The search covers 13 crystals that contain caesium. Target: a maximum zone-centre phonon frequency without LO shift of 537.4 cm⁻¹, within 30.0 cm⁻¹. Each candidate is calculated in turn, with PBEsol in VASP.

Earlier calculations supply the mean nearest-neighbour distance for each candidate. The table below gives them.

```
candidate          structure  mean nearest-neighbour distance (Å)
CsHgF3      cubic perovskite                                 2.48
CsGeF3                   R3c                                 2.11
CsNaH2O2                  Pm                                 1.50
CsTlF2                P4/mmm                                 2.87
CsRbMgSe2              P-4m2                                 3.01
CsLiMoO4               F-43m                                 2.03
Cs2InCuCl6             P-3m1                                 2.74
Cs2BrCl                 R-3m                                 3.50
Cs2LiGaCl6             Fm-3m                                 2.64
Cs2S                P6_3/mmc                                 3.48
Cs2HgS2O6               R-3m                                 1.91
CsRbGe2Cl6                Pm                                 2.54
CsZnP                  P-6m2                                 2.80
```

Among crystals that contain caesium, a larger mean nearest-neighbour distance mostly goes with a lower maximum zone-centre phonon frequency without LO shift. Earlier results show this. The choice of candidate follows it. The first candidate is Cs2LiGaCl6. Its maximum zone-centre phonon frequency without LO shift comes out at 277.0 cm⁻¹. Too low. CsHgF3, with a smaller mean nearest-neighbour distance of 2.48 Å, comes next. It yields 361.0 cm⁻¹. The linear estimate calls for a mean nearest-neighbour distance near 2.14 Å. The closest remaining candidate is CsGeF3, with 2.11 Å. The result is 524.8 cm⁻¹. This is the crystal sought. The search ends after three runs.